The density of Fe7Ni (Im-3m) is to be brought to 8.27 g/cm³, within 0.02 g/cm³, by adjusting the biaxial strain in the (111) plane. Each setting is calculated with CHGNet 0.3.0 using the chgnet package. Calculations are available only at the following settings: -1.6, -0.8, 0, +0.8 and +1.6 %.

The first setting tried is 0 %, and the value there is 8.07 g/cm³. Because stretching a crystal usually lowers its density, a value that is too low points the search towards -0.8 %, where the result is 8.18 g/cm³.

A straight line through the last two runs reaches the target at about -1.45 %. The nearest available setting is -1.6 %, which gives 8.27 g/cm³. This is within the tolerance, and the search ends after three runs.

The following table gives each of these runs in turn, in the order in which they were carried out.

```
strain (%)  density (g/cm³)
0                      8.07
-0.8                   8.18
-1.6                   8.27
```